# Finding the biaxial strain in the (100) plane that gives IrRu3 (Imm2) a target strain normal to the plane

Problem: find the biaxial strain in the (100) plane for which the strain normal to the plane of IrRu3 (Imm2) is -1.0 %, within 0.1 %. Method: calculations with PBE, carried out in SIESTA. Calculations can only be carried out at the following settings: -1.6, -0.8, +0.8 and +1.6 %.

At +0.8 %, the first calculation gives -0.5 %. The value so far is too high. Since a crystal that is stretched in a plane usually gets thinner across it, the next setting to try is +1.6 %, which gives -0.9 %. The search is therefore complete after two runs, with the result within the tolerance.